For Zr2Hf3N5 (C2/m), the strain along [100] under uniaxial stress giving a volume per atom of 11.71 Å³ within 0.01 Å³ is located with PET-MAD-S 1.6 calculations in UPET. Only -3, -2, -1 and 0 % are supported as settings for new runs.

The calculation at -2 % yields 11.76 Å³. It is known that stretching a crystal usually gives it more volume. With the current value too high, -3 % was therefore chosen next, and 11.71 Å³ was obtained. The target of 11.71 Å³ is thus met within the tolerance, and the search is concluded after two runs.